Which of these 9 films with (001) faces reaches a surface energy of 0.37 J/m²? A miss of up to 0.07 J/m² is allowed. We compute the surface energy of one candidate after another, using PBE in VASP.

Below is the mean nearest-neighbour distance for each candidate. These values come from earlier calculations.

| candidate | crystal structure | film | mean nearest-neighbour distance (Å) |
|---|---|---|---|
| Ti2N(001) | I4_1/amd | 6.7 Å | 2.0542 |
| AgCl(001) | rock salt | 14.0 Å | 2.7790 |
| In(001) | bcc | 5.7 Å | 3.2829 |
| Na2InCuP2(001) | P-4m2 | 7.1 Å | 2.7656 |
| Fe2Ni(001) | I4/mmm | 16.7 Å | 2.4888 |
| MnSi(001) | P2_13 | 4.5 Å | 2.3583 |
| MgSiO3(001) | Pnma | 7.2 Å | 1.8222 |
| VAs(001) | Pnma | 9.4 Å | 2.4502 |
| RbF(001) | rock salt | 8.6 Å | 2.8438 |

Earlier results for films with (001) faces show a pattern. Those with a larger mean nearest-neighbour distance mostly have a lower surface energy. This guides our choice.

1. Our first choice is Fe2Ni(001). The calculation gives 2.49 J/m².
2. Too high. The next candidate should have a larger mean nearest-neighbour distance. We take In(001) (3.2829 Å), which gives 0.41 J/m².

So this crystal is the one sought. We stop here.